Here we search for the strain along [100] under uniaxial stress that gives GeSnTeSe (Pmn2_1) a band gap of 0.690 eV, with a tolerance of 0.005 eV, by running HSE06@PBE calculations in GPAW. Before these calculations, the crystal structures had been relaxed with a different method, rev-vdW-DF2. Runs are available at -0.75, 0, +0.75 and +1.5 % and at no other settings.

Our starting point is 0 %, which gives 0.627 eV.

That is too low. With one run we cannot yet tell which way to go, so we try +0.75 % next and get 0.669 eV.

Since the last step helped but fell short, the next run is at +1.5 %, further along. It gives 0.693 eV.

That result is close enough to 0.690 eV, and we can stop.

If we interpolate between our runs, the setting that gives exactly 0.690 eV is about +1.406 %.